We searched 11 crystals that contain silicon for a volume per atom of 25.002 Å³ (within 0.600 Å³). The volume per atom of each candidate was computed in turn with GFN1-xTB in tblite. Below, the candidates are listed together with their known mean atomic mass.

| candidate | structure | mean atomic mass (u) |
|---|---|---|
| Si2Ge3Sn3 | P3m1 | 79 |
| Si6GeSn4C | P-4m2 | 61 |
| SiGe2Sn3 | P3m1 | 88 |
| SiGe | Pm | 50 |
| Si3Ge2PbC6 | P31m | 42 |
| Si2Ge | I-4m2 | 43 |
| Co2Ni2Si3Ge | P1 | 49 |
| SiGe10Sn | Pm | 73 |
| Si5PbN8 | I-4 | 33 |
| SiSn | wurtzite | 73 |
| TaSi3Ge4 | P-4m2 | 69 |

In earlier results for crystals that contain silicon, candidates with a higher mean atomic mass mostly also had a larger volume per atom, so we let the mean atomic mass steer the search. For Si5PbN8, the first candidate, we obtain 11.348 Å³. The result falls short of the target, which points to a higher mean atomic mass. We therefore take SiGe10Sn (73 u) and obtain 24.706 Å³. That result lies within the tolerance, which makes this crystal the one sought. The search took two runs in total.